**Target volume per atom for TiCd2SnO6 (R3): a search over biaxial strain in the (0001) plane**

The aim of this search is to find the biaxial strain in the (0001) plane at which the volume per atom of TiCd2SnO6 (R3) reaches 12.637 Å³, within 0.020 Å³. Each setting is checked by a calculation with PET-OMAD-S in UPET. Calculations are limited to a fixed set of settings, namely -2, -1, 0, +1 and +2 %.

The initial run is made at 0 % and returns 12.398 Å³. The value obtained so far is too low. Because stretching a crystal usually gives it more volume, the search moves to +1 %, which gives 12.515 Å³. The linear estimate from the last two runs is about +2.0 %. Taking the nearest available setting, +2 %, the calculation gives 12.632 Å³. Since the result falls inside the tolerance, the search is complete after three runs.